# The formation energy of crystals of space group Imm2: locating a match

We look for a crystal with a formation energy of −1.255 eV/atom within 0.040 eV/atom among 12 crystals of space group Imm2. Each candidate gets its own SevenNet-0 calculation in SevenNet. From earlier calculations we already know the mean nearest-neighbour distance of every candidate. The table collects these values.

```
candidate	mean nearest-neighbour distance (Å)
SnPb2Te2Se	3.0605
ZrHfTaNb2N5	2.2036
Sc2Al2InN5	2.1261
Al2Ga3Sb5	2.6935
ZrNbCrN3	2.1340
La2GaPd2As	2.7398
NaLi2Lu3Rh3Sb3	2.8333
Si2GeSnO8	1.8165
AlGaInP3	2.4217
NbCrMoN3	2.0799
GaIn2Sb3	2.7635
ZrHfCr2W2	2.7406
```

We let earlier results guide the choice: for crystals of space group Imm2, the formation energy is mostly higher where the mean nearest-neighbour distance is larger. The search begins with Al2Ga3Sb5 and obtains −0.160 eV/atom. The value lies above the target, so the next candidate has a smaller mean nearest-neighbour distance: Si2GeSnO8 at 1.8165 Å, giving −2.052 eV/atom. Fitting a straight line to the last two results places the target at a mean nearest-neighbour distance of about 2.1859 Å. ZrHfTaNb2N5, at 2.2036 Å, is the closest of those left, and its result is −1.278 eV/atom. The result satisfies the target −1.255 eV/atom, so the search ends here. It takes three runs.